The aim is to find the biaxial strain in the (0001) plane at which the maximum atomic spin moment of ScFe2 (P6_3/mmc) reaches 1.486 μB, to within 0.010 μB. Calculations with PBEsol in FLEUR are used for this. Runs can be performed only at -1, 0, +1 and +2 %.

The first run, at 0 %, gives 1.509 μB.

This lies above the target, and one point gives no direction. A second run at -1 % returns 1.460 μB. Between -1 % and 0 % the result crosses 1.486 μB, but no available setting gets close enough. The nearer of the two is 0 % (1.509 μB). A straight-line estimate places the target at about -0.5 %.